This part of the data set records a search for the biaxial strain in the (001) plane that brings the strain normal to the plane of Mg3Zn3Cd2O8 (Cm) to -0.914 %, to within 0.200 %, using calculations with PBEsol in VASP. Because runs are possible only at -1.6, -0.8, +0.8 and +1.6 %, any setting outside this list lies beyond what the data set can address.

The first run, at -0.8 %, gives 0.986 %. The result up to here was too high. Given that a crystal that is stretched in a plane usually gets thinner across it, the appropriate next setting was +1.6 %, and it gave -2.015 %.

Drawing a straight line through the two most recent results puts the target at about +0.72 %. The closest setting that can be used is +0.8 %, which gives -1.011 %. That result lies close enough to the target of -0.914 %, and no further runs were needed.

The runs described above are summarised in the table that follows, listed in the order in which they were run.

```
strain (%)  normal strain (%)
-0.8                    0.986
1.6                    -2.015
0.8                    -1.011
```